At which thickness of a film with (110) faces does the minimum direct gap of GaN (zinc blende) reach 3.31 eV, within 0.01 eV? Calculations with GLLB-SC in GPAW answer this. The crystal structures were relaxed beforehand with PBEsol. Runs are possible at 6.4, 7.9, 9.5 and 11.1 Å and at no other setting.

We start at 9.5 Å. The result is 3.28 eV. The value lies below the target, but from one run we cannot tell which way to move. A run at 6.4 Å gives 3.47 eV. Between 6.4 Å and 9.5 Å the value passes the target, so 7.9 Å is chosen next. The result is 3.31 eV. No more runs are needed, since this result is within the tolerance of the target.